**Search among crystals of three elements by maximum zone-centre phonon frequency without LO shift**

Calculations with PBEsol in VASP, done for one candidate at a time, are used to find which of 11 crystals of three elements has a maximum zone-centre phonon frequency without LO shift of 613.61 cm⁻¹, within 20.00 cm⁻¹.

From earlier calculations, the mean nearest-neighbour distance of every candidate is already known, as listed below.

```
candidate	structure	mean nearest-neighbour distance (Å)
Hg4TeS3	P3m1	2.581
Sc3GaN4	P-43m	2.031
Zn4Te3S	P-43m	2.471
K3PCl6	Fm-3m	2.707
BPC2	Pmm2	1.702
LiTaTe2	P6_3/mmc	2.805
Sc3C2Cl	P-3m1	2.332
SrZrO3	cubic perovskite	2.238
LaPdSn	half-Heusler	2.933
ZnOsO4	P2/c	1.903
NbGaF8	Cmmm	1.850
```

Since earlier results for crystals of three elements show a lower maximum zone-centre phonon frequency without LO shift mostly where the mean nearest-neighbour distance is larger, the candidates are chosen with this in mind.

1. First comes NbGaF8, whose maximum zone-centre phonon frequency without LO shift comes out as 738.31 cm⁻¹.
2. Since the result is too high, the next candidate has a larger mean nearest-neighbour distance. Sc3GaN4, with 2.031 Å, gives 622.96 cm⁻¹.

With this crystal found, the search is complete after two runs.